Which of 10 films that contain calcium has an ionisation energy of 5.857 eV, to within 0.200 eV? We calculate the ionisation energy for one candidate at a time, using LDA in VASP 6.6.1. These calculations start from crystal structures that had been relaxed with another method, namely PBEsol. Earlier calculations give the band gap for every candidate, as shown here.

| candidate | crystal structure | film | band gap (eV) |
|---|---|---|---|
| CaAgSb(010) | Pnma | 9.1 Å | 0.323 |
| Ca2ZnN2(110) | I4/mmm | 10.0 Å | 0.932 |
| BaCaZr2O6(100) | Imm2 | 11.7 Å | 3.780 |
| SrCa2F6(100) | I4/mmm | 7.8 Å | 5.766 |
| CaLiP(10-10) | P-62m | 18.0 Å | 0.957 |
| Ca3Mo3Se4O8(001) | – | 8 Å, Se at the surface | 0.925 |
| Sr2Ca2H7Cl(010) | – | 14 Å, Cl at the surface | 2.836 |
| CaMoO4(001) | – | 8 Å, O at the surface | 3.296 |
| CaMgSi(001) | Pnma | 4.1 Å | 0.428 |
| CaPbS2(11-20) | R-3m | 4.1 Å | 2.523 |

We can use earlier results for films that contain calcium here: those with a larger band gap mostly have a higher ionisation energy, so this guides the choice.

The first candidate is CaAgSb(010). Its ionisation energy comes out as 3.929 eV. The result is below the target, so the next candidate should have a larger band gap. We choose CaPbS2(11-20), with 2.523 eV, and get 5.220 eV. A linear estimate from the last two results suggests a band gap of about 3.609 eV. Among those left, BaCaZr2O6(100) is nearest at 3.780 eV. Its result is 5.812 eV. That falls within the tolerance, so the search among the crystals is complete.